## Finding the biaxial strain in the (001) plane that gives La2In8Ir (P4/mmm) a chosen density

At which biaxial strain in the (001) plane does the density of La2In8Ir (P4/mmm) reach 8.37 g/cm³, within 0.02 g/cm³? Calculations with PBEsol in GPAW 26.7.0 answer this. Only 0, +1.2, +2.4 and +3.6 % are possible as settings for the runs.

The first setting is 0 %, and it gives 8.62 g/cm³.

The current result is too high, and stretching a crystal usually lowers its density. The search therefore continues with +1.2 %, which gives 8.50 g/cm³.

A straight line through the last two points crosses the target at about +2.5 %. Of the available settings, +2.4 % is nearest. It gives 8.38 g/cm³.

That meets the target within the tolerance, so the search finishes with three runs.